Finding the strain along [0001] under uniaxial stress at which LiVO2 (R-3m) reaches the wanted volume per atom

We look for the strain along [0001] under uniaxial stress at which LiVO2 (R-3m) has a volume per atom of 8.04 Å³, within 0.01 Å³. All runs use PET-OMAD-S in UPET 0.3.1. Runs are possible only at -3, -2, -1 and 0 %.

The first result, at 0 %, is 8.19 Å³. So far the result is too high, and stretching a crystal usually gives it more volume. The search therefore moves to −1 %, giving 8.13 Å³. The last step went the right way but not far enough, so the next run is at −3 %, further on. It gives 8.04 Å³. This is close enough to the target, and the search ends after three runs.